Among 10 gold-doped crystals, one with a maximum gap near the Fermi level of 0.400 eV, within 0.040 eV, is wanted. The calculations are done with r2SCAN in VASP, candidate by candidate. The table below collects the change in volume per atom of the candidates, taken from earlier calculations.

```
candidate   crystal structure                      defect  change in volume (%)
SiS2                    I-42d  Au-doped, cell of 24 atoms                 2.511
Cd2TeSe                   R3m  Au-doped, cell of 28 atoms                -1.078
Pb2TeSe                    Pm  Au-doped, cell of 24 atoms                -2.021
MgScGaO4                  R3m  Au-doped, cell of 28 atoms                 2.759
Mg2Pb4SeS5               P3m1  Au-doped, cell of 36 atoms                -1.275
ZnCd2SeS2                Imm2  Au-doped, cell of 30 atoms                 0.873
ScPtSb           half-Heusler  Au-doped, cell of 24 atoms                 1.090
WO3                    P4/nmm  Au-doped, cell of 32 atoms                -0.659
CdZnS2                  P-4m2  Au-doped, cell of 32 atoms                -0.882
Rb2PtCl4               P4/mmm  Au-doped, cell of 28 atoms                 0.761
```

For gold-doped crystals, a larger change in volume per atom has mostly gone together with a larger maximum gap near the Fermi level in earlier results, and this helps us decide which candidate to try.

The search starts with Au-doped MgScGaO4, which gives 1.137 eV. The value lies above the target. We therefore choose a crystal with a smaller change in volume per atom, namely Au-doped Rb2PtCl4 (0.761 %), which gives 0.907 eV. Since the result is above the target, we look for a smaller change in volume per atom. Au-doped WO3, at -0.659 %, gives 0.414 eV. This crystal is the one we were looking for, so the search ends after three runs.